Task: find which of 11 crystals that contain aluminium has a formation energy of -1.35 eV/atom within 0.10 eV/atom, calculating the formation energy with PBE in SIESTA 5.4.2 for one candidate at a time.

Known volumes per atom of the candidates, from earlier calculations:

\begin{tabular}{lr}
\hline
candidate & volume per atom (Å³) \\
\hline
AlSbAs2 (P-4m2) & 28.857 \\
TiNbAl5W (P4/mmm) & 16.110 \\
TiTaAlC (R3m) & 14.392 \\
Al3AsPN (P3m1) & 18.226 \\
Mg3AlGaO6 (R3m) & 11.357 \\
NbAlW (P-6m2) & 16.963 \\
Al4In3As6P (Cm) & 25.754 \\
AlAuO2 (P3m1) & 13.401 \\
Al2In2Sb3As (Pmm2) & 31.708 \\
Nb2AlCoS2 (Pm) & 15.448 \\
Al2Ga2SiO8 (C2/m) & 10.272 \\
\hline
\end{tabular}

The choice is guided by earlier results for crystals that contain aluminium: a larger volume per atom mostly means a higher formation energy. First: NbAlW, giving 0.15 eV/atom. Above the target, so a smaller volume per atom is needed: Al2Ga2SiO8, at 10.272 Å³, gives -2.43 eV/atom. A straight line through the last two results puts the target at a volume per atom of about 13.073 Å³. Nearest among those left is AlAuO2 (13.401 Å³), which gives -1.32 eV/atom. So this crystal is the one sought.